Determination of the biaxial strain in the plane normal to [001] at which MoS2 (P6_3/mmc) attains a specified minimum direct gap

The biaxial strain in the plane normal to [001] at which the minimum direct gap of MoS2 (P6_3/mmc) reaches 1.39 eV, within 0.02 eV, is sought. It is determined by calculations with PBE+D3(BJ) in the unnamed plane-wave code. No settings other than 0, +0.6, +1.2, +2.4 and +3 % are available for runs.

Starting at 0 %, the calculation yields 1.70 eV. The first run was made at an extreme of the available settings, and the value obtained was too high. Only the settings on one side therefore remain, and +0.6 % is taken next. It gives 1.63 eV. From a straight line through the two latest points, the target is expected at about +2.66 %. A run at +2.4 %, the nearest possible setting, gives 1.45 eV. A straight line through the last two runs reaches the target at about +3.00 %. The nearest available setting, +3 %, gives 1.40 eV. The tolerance is met, and no further runs are needed. In all, four runs were made.